The task is to find, among 10 crystals that contain hafnium, a crystal with a band gap of 3.4 eV within 0.2 eV. We calculate one candidate after another with PBEsol, using Quantum ESPRESSO 7.5. Before these calculations, we relax the crystal structures with PBE. The table below lists the known mean atomic mass of each candidate.

| candidate | mean atomic mass (u) |
|---|---|
| Li2HfF6 (P-31m) | 34 |
| CaSc2HfO6 (R3) | 40 |
| ZrHf3O8 (Immm) | 63 |
| Zr2HfCo6Si6 (C2/m) | 59 |
| Sr2ZrHfO6 (P4/mmm) | 54 |
| ZrHfGe2O8 (P2) | 45 |
| HfAl2PbO6 (Imm2) | 54 |
| HfNbO4 (P-4m2) | 56 |
| HfSi2SnO8 (I-4m2) | 40 |
| ZrHfN2 (P4/mmm) | 74 |

For crystals that contain hafnium, earlier results link a higher mean atomic mass to a smaller band gap in most cases, and this guides the choice.

Our first calculation treats Li2HfF6 and gives a band gap of 7.6 eV. This is above the target, so we pick a crystal with a higher mean atomic mass next: HfNbO4, with a mean atomic mass of 56 u. It gives 0.0 eV. The last two results suggest, by a straight line, a mean atomic mass of about 46 u for the target. Among the candidates left, ZrHfGe2O8 (45 u) is nearest, and its result is 3.3 eV. The result falls within the tolerance, so this is the crystal the search is after.